The band gap of 11 crystals that contain silver is calculated one by one with PBE0@PBE in GPAW 26.7.0 until one comes to 3.62 eV within 0.10 eV. Before these calculations, all structures had been relaxed with PBE.

Candidates listed with their known mean atomic mass:

```
candidate    structure  mean atomic mass (u)
LiAgCl2         P4/mmm                 46.43
Cs2AgSbCl6       Fm-3m                 70.81
AgBS2            I-42d                 45.70
ZnAg2SnO4         C2/m                 57.98
Na3Ag2Cl5         C2/m                 46.20
InAgTeS     I2_12_12_1                 95.59
CsKGaAgF6        F-43m                 46.36
AlGaAg2Te4         I-4                102.86
NbAgWO6             R3                 53.40
GaAgTe2          I-42d                108.20
Li6AgBiO6         R-3m                 32.46
```

The candidates are crystals that contain silver. Earlier results for crystals that contain silver indicate that a higher mean atomic mass mostly comes with a smaller band gap, and this guides which candidate is tried.

1. First candidate: AgBS2, giving 3.80 eV.
2. Above target, so a higher mean atomic mass is needed. LiAgCl2, at 46.43 u, gives 3.62 eV.

This matches the target of 3.62 eV within the tolerance, so the crystal is the one looked for.